# Finding a crystal with a target defect formation energy among point defects in crystals that contain nitrogen

We have 16 point defects in crystals that contain nitrogen and want one with a defect formation energy of −3.1 eV, give or take 0.5 eV. Each candidate gets its own r2SCAN calculation in VASP 6.6.1. Earlier work has calculated the outward shift of the neighbours for all candidates. The table lists them.

| candidate | crystal structure | defect | mean outward shift of neighbours (Å) |
|---|---|---|---|
| Zr2Hf2C3N | R-3m | Zr vacancy, cell of 31 atoms | 0.088 |
| In3AsPN | P3m1 | As vacancy, cell of 23 atoms | −0.177 |
| HfTi2N3 | P-3m1 | Hf-on-Ti antisite, cell of 24 atoms | 0.025 |
| Hf2TiCN2 | P3m1 | N vacancy (next to 6 Hf), cell of 23 atoms | 0.023 |
| Zr5CN4 | C2/m | Zr vacancy (next to 6 N), cell of 29 atoms | 0.134 |
| Sr4MgZnN4 | Cmmm | Sr vacancy (site 2 of 2), cell of 29 atoms | 0.213 |
| Al2GaInN4 | Pm | N vacancy (next to 3 Al and 1 Ga), cell of 31 atoms | 0.072 |
| TiWN2 | Pmm2 | Ti-on-W antisite, cell of 32 atoms | 0.012 |
| W2MoN3 | Amm2 | W vacancy (site 2 of 2), cell of 29 atoms | 0.069 |
| TaNb3N4 | P-6m2 | Nb vacancy (site 2 of 2), cell of 31 atoms | 0.046 |
| TaMoCN | P-6m2 | C vacancy, cell of 31 atoms | 0.076 |
| Si3Ge3N8 | P-6 | Ge vacancy, cell of 27 atoms | 0.060 |
| ZrHf3N4 | P4/mmm | N vacancy (next to 2 Hf and 4 Zr), cell of 31 atoms | 0.000 |
| HfTi2CN2 | P3m1 | Hf vacancy, cell of 23 atoms | 0.082 |
| AlIn2N3 | P3m1 | Al vacancy (site 2 of 2), cell of 35 atoms | 0.544 |
| AlIn3N4 | Pm | Al-on-In antisite (site 2 of 3), cell of 32 atoms | −0.219 |

Among point defects in crystals that contain nitrogen, a larger outward shift of the neighbours mostly goes with a higher defect formation energy, according to earlier results. The search uses this to pick its next candidate.

For the C vacancy in TaMoCN, the first candidate, the calculation returns 1.4 eV. Too high. We turn to the As vacancy in In3AsPN, whose outward shift of the neighbours is smaller at −0.177 Å, and obtain 1.7 eV. The result for the As vacancy in In3AsPN moves away from the target, against the rule of thumb, so the outward shift of the neighbours is not all that counts. The search continues. Since the value lies above the target, we choose the Al-on-In antisite in AlIn3N4 for its smaller outward shift of the neighbours, −0.219 Å. Its result is −3.2 eV. This crystal fits the target, and the search finishes after three runs.